**Determination of the biaxial strain in the (001) plane at which Li2Se (antifluorite) attains a specified band gap**

At which biaxial strain in the (001) plane does the band gap of Li2Se (antifluorite) come to 4.249 eV, to within 0.005 eV? This is answered here by G0W0@PBEsol calculations using VASP 6.6.1. All crystal structures had first been relaxed with PBEsol before the values were calculated. Runs are limited to the following settings: 0, +0.5, +1 and +1.5 %.

The first run, at +0.5 %, gives 4.312 eV. Too high a value is obtained, and with one run alone the direction cannot be judged. A second run at 0 % gives 4.344 eV. From a straight line through the two latest points, the target is expected at about +1.48 %. A run at +1.5 %, the nearest possible setting, gives 4.252 eV. With this result inside the tolerance, the search is complete after three runs.